This memo tracks a search over 12 crystals of three elements. Target density: 2.65 g/cm³, within 0.20 g/cm³. Runs use PBE in VASP, one crystal at a time.

The table lists the known mean atomic mass of each candidate.

| candidate | mean atomic mass (u) |
|---|---|
| CaNb2O5 (P6/mmm) | 38 |
| ScBBr6 (P4/mnc) | 67 |
| TiTa2Si3 (P6/mmm) | 82 |
| ZrAg2N2 (P-3m1) | 67 |
| B3Sb2As (Imm2) | 58 |
| Rb3LuTe4 (Pm-3m) | 118 |
| NbAlF3 (cubic perovskite) | 35 |
| Sn3SeS2 (P-3m1) | 83 |
| ScAl3N3 (P-6m2) | 24 |
| ZrHf3S8 (P1) | 74 |
| AgPdCl3 (P6_3/mmc) | 64 |
| Na3ZrHf (Pm-3m) | 68 |

The choice follows a trend seen in earlier results. For crystals of three elements, those with a higher mean atomic mass mostly have a higher density. First candidate: TiTa2Si3. Its density is 8.22 g/cm³. Too high. We choose NbAlF3, with a lower mean atomic mass of 35 u. It gives 3.76 g/cm³. The result is above target. We move to a lower mean atomic mass and pick ScAl3N3 (24 u). Result: 2.72 g/cm³. This is the crystal in question, and the search is done.